## Finding the biaxial strain in the (0001) plane that gives LuYO3 (P3m1) a chosen mean nearest-neighbour distance

At which biaxial strain in the (0001) plane does the mean nearest-neighbour distance of LuYO3 (P3m1) come to 2.218 Å? The tolerance is 0.002 Å. To answer this, I ran PET-OMAD-S calculations in UPET 0.3.1. Runs are possible only at the following settings: -3, -2, -1 and 0 %.

The first run, at 0 %, gives 2.246 Å.
So far the result is too high. Since stretching a crystal usually moves its atoms apart, the next setting should be -1 %. The run with -1 % gives 2.232 Å.
Following a straight line through the last two points, the target lies near -2.0 %. The next run is therefore at -2 %. It gives 2.219 Å.
This result is within the tolerance of the target. The search ends here.